**Screening films that contain aluminium by work function**

Among 11 films that contain aluminium, we look for one with a work function of 4.366 eV within 0.040 eV, calculating the work function with PBEsol in VASP 6.6.1 for one candidate at a time. The table below collects the mean nearest-neighbour distance of every candidate from earlier calculations.

\begin{tabular}{lrrr}
\hline
candidate & crystal structure & film & mean nearest-neighbour distance (Å) \\
\hline
Al3CoNi2(010) & P2\_1/m & 8.0 Å & 2.41 \\
Al3Rh(111) & Cu3Au type & 13.3 Å & 2.62 \\
Al2CO(11-20) & R3m & 4.8 Å & 1.85 \\
MnAlGe(001) & P4/nmm & 5.8 Å & 2.60 \\
TiAlW(001) & Fmm2 & 7.0 Å & 2.65 \\
Al4CoPtRu2(110) & P4/mmm & 10.5 Å & 2.50 \\
LaYAl4Ge4(11-20) & – & 8 Å, Y at the surface & 2.63 \\
Al2GaNi2(11-20) & P3m1 & 6.0 Å & 2.39 \\
LaAl2Ge2(11-20) & – & 8 Å, La at the surface & 2.63 \\
MnAlCdCu(110) & P4mm & 6.0 Å & 2.56 \\
TiAl2(001) & – & 12 Å, Al at the surface & 2.71 \\
\hline
\end{tabular}

Among films that contain aluminium, a larger mean nearest-neighbour distance mostly goes with a smaller work function, according to earlier results. The search uses this to pick the next candidate.

We begin with LaYAl4Ge4(11-20), which gives 3.916 eV.

To bring the result up, we take a crystal with a smaller mean nearest-neighbour distance, namely Al2GaNi2(11-20) at 2.39 Å. Its result is 4.731 eV.

From a linear estimate through the last two results, the target lies at a mean nearest-neighbour distance of about 2.50 Å. The closest remaining crystal, Al4CoPtRu2(110) (2.50 Å), gives 4.888 eV.

The result for Al4CoPtRu2(110) moves away from the target, against the rule of thumb, so the mean nearest-neighbour distance does not decide the matter on its own. To bring the result down, we take a crystal with a larger mean nearest-neighbour distance, namely Al3Rh(111) at 2.62 Å. Its result is 4.371 eV.

This crystal meets the target of 4.366 eV, and the search stops.